Using PBE in VASP 6.6.1, we calculate the volume per atom of AlGa5As5P (P3m1) at several values of the strain along [1-100] under uniaxial stress until it reaches 23.33 Å³, within 0.01 Å³. Calculations are available only at 0, +0.5, +1 and +1.5 %, so the answer has to be chosen from among these settings.

The first run, at +0.5 %, gives 23.27 Å³. We know that stretching a crystal usually gives it more volume. With the value so far too low, this tells us to continue with +1 %, and that run yields 23.33 Å³. Since this lies within the tolerance of the target value, we stop here, having made two runs in total.